Calculations with r2SCAN+D3(BJ), run in the unnamed plane-wave code, were used to find the biaxial strain in its plane that brings the mean nearest-neighbour distance of WTeSe (single layer) to 2.6018 Å, allowing a deviation of 0.0010 Å. Calculations for this entry are available only at -2, -1, 0, +1 and +2 %.

At +1 %, the starting point, the calculation yields 2.6082 Å. The value so far is too high, and since stretching a crystal usually moves its atoms apart, the next setting to try is -1 %, which gives 2.5947 Å.

A linear estimate from the last two results puts the target near +0.1 %, so the next run is at 0 %, the closest setting available, and gives 2.6012 Å. With this the result falls inside the tolerance, so no further runs are needed.